To find which of 12 crystals that contain indium reaches a Young's modulus of 169.43 GPa (within 3.00 GPa), candidates were run one by one with PET-MAD-S 1.6 in UPET.

From earlier calculations, the volume per atom of each candidate is:

```
candidate       structure  volume per atom (Å³)
Ga3In4As7              C2                  25.9
Al3In2As3P2           R3m                  24.0
InCu2Au2Sn           I4mm                  17.9
YGaIn4N6               Cm                  15.2
In3P2N               P3m1                  22.1
AlGaIn4As6             Cm                  26.5
AlGa4InAs2P4           Cm                  21.9
AlIn2SbAs2           P3m1                  28.5
In2SbP                 Cm                  30.0
InP           zinc blende                  25.7
V2GaInO8              P-1                  10.5
In4AgAu3I4N4           C2                  24.3
```

Earlier results for crystals that contain indium show that those with a larger volume per atom mostly have a lower Young's modulus. This guides the choice of candidates.

InCu2Au2Sn was calculated first and gives 63.05 GPa. Too low. Moving to a smaller volume per atom, the next candidate is V2GaInO8 (10.5 Å³), which gives 170.95 GPa. This is the crystal the search was looking for, so it ends here.